Which of these 10 crystals of space group P-43m that contain arsenic has a band gap of 0.227 eV, within 0.050 eV? The band gap is calculated with PBE in GPAW, one candidate at a time. For the structures, we relied on a prior relaxation with PBEsol.

We already have the mean atomic mass for all candidates, as shown here:

\begin{tabular}{lr}
\hline
candidate & mean atomic mass (u) \\
\hline
Ga4Sb3As & 90 \\
Al3BAs4 & 49 \\
Al4AsP3 & 34 \\
AlB3As4 & 45 \\
Al4As3P & 45 \\
Au4AsF & 147 \\
GaIn3As4 & 89 \\
Al3InAs4 & 62 \\
Ga3InAs4 & 78 \\
Al4Sb3As & 69 \\
\hline
\end{tabular}

Among crystals of space group P-43m that contain arsenic, a higher mean atomic mass has mostly gone with a smaller band gap in earlier results, and the search uses that as a guide.

We start with Al4Sb3As, which gives 0.830 eV.

Since that is too high, we pick GaIn3As4, whose mean atomic mass is higher at 89 u. Its result is 0.000 eV.

Too low. We move to a lower mean atomic mass and try Ga3InAs4 (78 u), which gives 0.205 eV.

This crystal is the one we were after, and the search ends.